We sought the strain along [0001] under uniaxial stress at which the band gap of Al2In3P5 (R3m) reaches 1.14 eV within 0.01 eV, using PBEsol calculations in Quantum ESPRESSO 7.5. Calculations are available only at the following settings: 0, +0.8, +1.6 and +2.4 %.

The first run, at +2.4 %, gives 0.96 eV. A value below the target at the limiting setting restricted the search to the settings on the opposite side. Accordingly, +1.6 % was chosen for the second run, and it gave 1.03 eV.

A linear estimate from the last two results places the target near +0.34 %. At the closest available setting, 0 %, we obtain 1.14 eV. This agrees with the target of 1.14 eV within the tolerance, and the search ends after three runs.